Finding the pressure at which GaS (R-3m) has the desired band gap

Runs with mBEEF in VASP 6.6.1 were used to locate the pressure at which the band gap of GaS (R-3m) equals 1.867 eV to within 0.020 eV. These runs start from structures that had already been relaxed with HSE06+D3. The set of possible settings is fixed: 0, 1, 2 and 4 GPa.

The first run is at 0 GPa and gives 2.282 eV. The opening run was at the limit of the settings and gave too high a value. All other settings are therefore on the same side, and 1 GPa came next. It returned 2.192 eV. A straight line through the last two runs reaches the target at about 4.6 GPa. The nearest available setting is 4 GPa, which gives 1.861 eV. That is within the tolerance, so the search stops here.